# Selection by minimum direct gap within crystals of space group P3m1

A search was undertaken among 10 crystals of space group P3m1 for a minimum direct gap of 2.104 eV, within 0.070 eV. Candidates are treated individually, with HSE06@PBE in GPAW. The structures used here were relaxed beforehand with PBEsol.

The table below gives the known mean atomic mass for every candidate.

```
candidate    mean atomic mass (u)
MgGeO2                         32
B3SbAs2                        51
Si2Sn                          58
MgZnGe2O4                      37
ZnCdSnTe3                     113
BaGaSnH                        82
NaSbTe2                       100
Al3Ga3As4P2                    54
Mg4HfGeO8                      34
Si5Ge                          36
```

Within crystals of space group P3m1, earlier results suggest that the minimum direct gap is mostly smaller where the mean atomic mass is higher. The candidates are chosen with this in mind.

The search started from NaSbTe2, for which the calculated minimum direct gap is 0.678 eV.

The result lies below the target. Accordingly, Si2Sn was selected, whose mean atomic mass of 58 u is lower. Its calculation yielded 0.657 eV.

The result for Si2Sn did not follow the rule of thumb and moved away from the target. The mean atomic mass is therefore not the sole determinant, and the search continues. As the value is too low, the search moved to a lower mean atomic mass, taking MgGeO2 (32 u). The outcome was 2.116 eV.

As this agrees with the target of 2.104 eV, the crystal in question is the one sought, found after three runs.